# Determination of the biaxial strain in the (0001) plane that gives Al3B3As2N4 (P3m1) a specified density

The objective is a density of 3.95 g/cm³ for Al3B3As2N4 (P3m1), to within 0.01 g/cm³, by adjusting the biaxial strain in the (0001) plane. Each run is an r2SCAN+rVV10 calculation in VASP 6.6.1. Calculations are available only at the following settings: -1.5, -1, -0.5 and 0 %.

The starting point is 0 %. The result there is 3.92 g/cm³. With the result too low, the next setting is chosen on the side indicated by physics: stretching a crystal usually lowers its density. The run at −0.5 % returns 3.95 g/cm³. The result agrees with the target of 3.95 g/cm³ within the tolerance, so no further runs are needed.